**Choice of pressure for a target mean nearest-neighbour distance of LaLuAl2O6 (I-42m)**

Runs with PBE in the unnamed plane-wave code determine at which pressure the mean nearest-neighbour distance of LaLuAl2O6 (I-42m) comes to 1.998 Å, within 0.001 Å. The available settings are limited to 0, 1.5, 3 and 6 GPa.

The first run, at 0 GPa, gives 2.007 Å.

As the value is too high and pressure usually brings the atoms closer together, the next run uses 3 GPa. The result is 1.998 Å. The result is within tolerance, which ends the search after two runs.